A target formation energy among crystals that contain cadmium

The question is which of 13 crystals that contain cadmium reaches a formation energy of -2.134 eV/atom, to within 0.060 eV/atom. Each candidate is calculated separately with r2SCAN, using VASP. From earlier calculations, the mean nearest-neighbour distance of every candidate is already known:

| candidate | mean nearest-neighbour distance (Å) |
|---|---|
| AlCdCuHgSe4 (I-4) | 2.47 |
| CaZnCd2O4 (P-42m) | 2.08 |
| Zn4CdSeS4 (Cm) | 2.36 |
| In4CdP4Se (R3m) | 2.55 |
| Na2CdSiO4 (C222_1) | 1.86 |
| AlCdS2Cl (P2/m) | 2.44 |
| Cd2SeS (R-3m) | 2.77 |
| Zn2Cd3Se2S3 (Cm) | 2.44 |
| MgCd2O3 (Cm) | 2.06 |
| Mg3ZnCd2O6 (P1) | 2.00 |
| Cd4SnSe3S2 (R-3m) | 2.81 |
| MgZnCd2O4 (P1) | 2.02 |
| CdCl2 (rutile) | 2.62 |

For crystals that contain cadmium, earlier results give a useful rule: when the mean nearest-neighbour distance is larger, the formation energy is mostly higher too. The choice below follows this rule. The first calculation is for Cd4SnSe3S2 and gives -0.613 eV/atom. This is too high, so the next candidate should have a smaller mean nearest-neighbour distance. We take MgCd2O3, whose mean nearest-neighbour distance is 2.06 Å. It gives -1.732 eV/atom. To lower the result, we choose a smaller mean nearest-neighbour distance. The candidate Na2CdSiO4 (1.86 Å) gives -2.242 eV/atom. Linear estimate: a mean nearest-neighbour distance of about 1.90 Å. Nearest candidate left: Mg3ZnCd2O6, with 2.00 Å. Result: -2.104 eV/atom. This result is within the tolerance, so this is the crystal being sought.